Target: a surface energy of 1.713 J/m², with a tolerance of 0.100 J/m², from a pool of 12 films with (110) faces. We calculate candidates one by one with PET-MAD-S 1.6 in UPET. Earlier calculations give the mean nearest-neighbour distance of each candidate. The table below lists them.

```
candidate	crystal structure	film	mean nearest-neighbour distance (Å)
HgTe(110)	zinc blende	6.9 Å	2.798
GeSnTe2(110)	P4/mmm	9.2 Å	2.991
SnPb4Se5(110)	I4/mmm	6.1 Å	2.767
CuBS2(110)	I-42d	3.5 Å	1.916
WMoSi4(110)	Cmme	3.9 Å	2.377
Pt4Ru(110)	I4/mmm	3.9 Å	2.606
GeBiTe2(110)	P2/m	9.2 Å	2.903
GaSb(110)	zinc blende	11.0 Å	2.642
ScN(110)	rock salt	9.6 Å	2.112
LaVN2F2(110)	Imma	8.0 Å	1.875
Cu(110)	fcc	6.3 Å	2.445
GaB2As3(110)	Cmc2_1	10.7 Å	2.114
```

Among films with (110) faces, a larger mean nearest-neighbour distance has mostly gone with a lower surface energy in earlier results. That guides which candidate we try.

We start with ScN(110): 2.978 J/m². Too high. We move to a larger mean nearest-neighbour distance and take Pt4Ru(110), with 2.606 Å, which gives 2.207 J/m². Fit a straight line to the last two results and the target falls at a mean nearest-neighbour distance of roughly 2.923 Å. We take GeBiTe2(110), with 2.903 Å, and get 0.146 J/m². Drawing a line through the last two points, the target sits near a mean nearest-neighbour distance of 2.677 Å. GaSb(110) comes closest with 2.642 Å and gives 0.574 J/m². After four runs, the picture is this: the rule points to a mean nearest-neighbour distance somewhere from 2.606 Å to 2.642 Å, and we have no untried candidate inside that range. The nearest result came from Pt4Ru(110), with 2.207 J/m².